Calculations with PBEsol in VASP were run to find the strain along [010] under uniaxial stress that brought the transverse strain of HfTi3C2N2 (Pmm2) to 0.6 % within 0.1 %. Only the settings -3, -1.5, +1.5 and +3 % were available for runs.

The first run, at +1.5 %, gave −0.3 %. The last result was too low. The next setting, −1.5 %, was chosen on the side indicated by the fact that a crystal that is stretched in one direction usually shrinks across it. It gave 0.3 %. A straight-line estimate through the last two results gave roughly −3.0 %. Rounded to the nearest available setting, −3 %, this yielded 0.6 %. This satisfied the target value, 0.6 %, within the tolerance. The search was stopped after three runs.